**CuTe (Pmmn): number of layers required for a target energy above the bulk**

For CuTe (Pmmn), the number of layers giving an energy above the bulk of 0.66 J/m² within 0.01 J/m² is located with PBE+D3(BJ) calculations in Quantum ESPRESSO 7.5. Runs exist for 1, 2, 3 and 4 layers and for no other setting.

The calculation at 4 layers comes first and gives 0.74 J/m².
With the first run at an end of the range and its value too high, the remaining candidates all lie on one side. 3 layers comes next and yields 0.70 J/m².
The last step went the right way but not far enough, so the next run is at 2 layers, further on. It gives 0.67 J/m².
The result matches the target of 0.66 J/m² within tolerance, and no further runs are needed.

The table below gives every run in chronological order.

```
layers  energy above the bulk (J/m²)
4                               0.74
3                               0.70
2                               0.67
```